Out of 15 crystals that contain magnesium, we want the one with a Young's modulus of 37.5 GPa, within 6.0 GPa. Calculations use MACE-MPA-0 in MACE and treat one candidate at a time.

From earlier calculations we have the following values of formation energy for the candidates.

<table>
<tr><th>candidate</th><th>formation energy (eV/atom)</th></tr>
<tr><td>Mg2Pb (antifluorite)</td><td>-0.05</td></tr>
<tr><td>Mg3Zn4O7 (R3m)</td><td>-2.07</td></tr>
<tr><td>YMgNO (P4/mmm)</td><td>-2.12</td></tr>
<tr><td>MgAg2SiSe4 (I-4)</td><td>-0.53</td></tr>
<tr><td>MgZrTa2O8 (P2)</td><td>-3.16</td></tr>
<tr><td>MgAgBO3 (P6_3/mmc)</td><td>-2.03</td></tr>
<tr><td>MgZn5Te6 (Cm)</td><td>-0.56</td></tr>
<tr><td>MgGe2SnO7 (C2)</td><td>-2.02</td></tr>
<tr><td>Mg2Ag5 (C2/m)</td><td>-0.18</td></tr>
<tr><td>MgCdO2 (Pm)</td><td>-1.91</td></tr>
<tr><td>MgZnCuO3 (P3m1)</td><td>-1.60</td></tr>
<tr><td>Li4MgCdO4 (C2/m)</td><td>-1.85</td></tr>
<tr><td>Li2Mg3Au (P-3m1)</td><td>-0.32</td></tr>
<tr><td>MgGa2O4 (R3m)</td><td>-2.27</td></tr>
<tr><td>Mg2TiGeO6 (C2/m)</td><td>-2.55</td></tr>
</table>

Among crystals that contain magnesium, a higher formation energy has so far mostly gone with a lower Young's modulus. This guides the choice of the next candidate.

The first calculation, for MgCdO2, gives 80.1 GPa.

The value exceeds the target. Next is MgZnCuO3, with a higher formation energy, namely -1.60 eV/atom. The calculation gives 86.1 GPa.

Here the trend breaks down: MgZnCuO3 ends up further from the target. We keep in mind that the formation energy is only a rough guide and continue. With the result too high, MgAg2SiSe4 is calculated next, as its formation energy of -0.53 eV/atom is higher. The value obtained is 35.5 GPa.

So this is the crystal we were looking for.